Search among crystals that contain gallium for a crystal with a set maximum zone-centre phonon frequency without LO shift

It is to be found which of 10 crystals that contain gallium reaches a maximum zone-centre phonon frequency without LO shift of 657.55 cm⁻¹ to within 20.00 cm⁻¹. For this, PET-OMAD-S calculations in UPET 0.3.1 are run on one candidate at a time.

The mean nearest-neighbour distance of each candidate, as known from earlier calculations, is listed in the following table.

```
candidate      structure  mean nearest-neighbour distance (Å)
Ga7SbAs6             R3m                               2.4616
Zn5Ga3              R-3m                               2.6693
LaScGaN3            I4mm                               2.1109
Al4Ga2P5N           P3m1                               2.2453
Al5Ga2              C2/m                               2.8282
Sc4AlGaN6             C2                               2.1476
Lu2Sc2Ga2InN7       Imm2                               2.1863
GaAgO2              R-3m                               2.0181
ScZrGa2Ge2          Amm2                               2.7769
Ga2S3               R-3c                               2.3854
```

Earlier results for crystals that contain gallium show that those with a larger mean nearest-neighbour distance mostly have a lower maximum zone-centre phonon frequency without LO shift. This trend is used to guide the choice of candidates.

A first calculation was made for Zn5Ga3, giving 217.45 cm⁻¹. To bring the result up, a candidate with a smaller mean nearest-neighbour distance is needed. The next calculation is for LaScGaN3, with a mean nearest-neighbour distance of 2.1109 Å, and gives 609.02 cm⁻¹. Drawing a straight line through the last two results gives a mean nearest-neighbour distance of about 2.0417 Å for the target. Among those left, GaAgO2 (2.0181 Å) is nearest, and it yielded 640.22 cm⁻¹. With this result, the crystal sought is identified, and the search is stopped.